Among 13 films with (001) faces that contain tin, I look for one with a surface energy of 0.83 J/m², allowing 0.03 J/m² either way. Each candidate is calculated separately with PET-OMat-S in UPET. The following table lists the mean nearest-neighbour distance for every candidate, as known from earlier calculations.

```
candidate        crystal structure    film  mean nearest-neighbour distance (Å)
PtSn4(001)                    Ccce  13.1 Å                                2.733
Cu3Sn(001)                    Pmmn   9.6 Å                                2.597
BaSn(001)                     Cmcm   9.5 Å                                3.307
MnAl2ReSn2(001)              P-4m2  18.3 Å                                2.667
CuAgAu2Sn2(001)               Immm  20.3 Å                                2.800
SnTe(001)                rock salt   6.3 Å                                2.938
Li2AgSn2(001)             I4_1/amd   5.0 Å                                2.756
Ni3Sn4(001)                   C2/m   5.0 Å                                2.584
Ni3Sn2(001)                   Pnma   8.2 Å                                2.528
Ga2Ni3Sn2(001)                C2/m  14.7 Å                                2.460
Ni2AuSn(001)                  Cmcm   6.5 Å                                2.623
Ni3Ag2Sn2(001)                C2/m  15.2 Å                                2.550
PtSnSe(001)                  P2_13   6.4 Å                                2.542
```

Earlier results for films with (001) faces that contain tin show that those with a larger mean nearest-neighbour distance mostly have a lower surface energy. I use this to guide my choice. I begin the search with MnAl2ReSn2(001) and obtain a surface energy of 0.73 J/m². The value falls short of the target, so I move to Cu3Sn(001), whose mean nearest-neighbour distance of 2.597 Å is smaller. The calculation gives 0.76 J/m². The result lies below the target. Next I take PtSnSe(001), with a smaller mean nearest-neighbour distance of 2.542 Å, and obtain 0.33 J/m². The rule of thumb fails for PtSnSe(001): its result lies further from the target. So the mean nearest-neighbour distance is only part of the picture, and I keep searching. Since the value is too low, I choose a crystal with a smaller mean nearest-neighbour distance, namely Ga2Ni3Sn2(001) at 2.460 Å. Its result is 0.83 J/m². This is the crystal I was looking for, so the search ends here.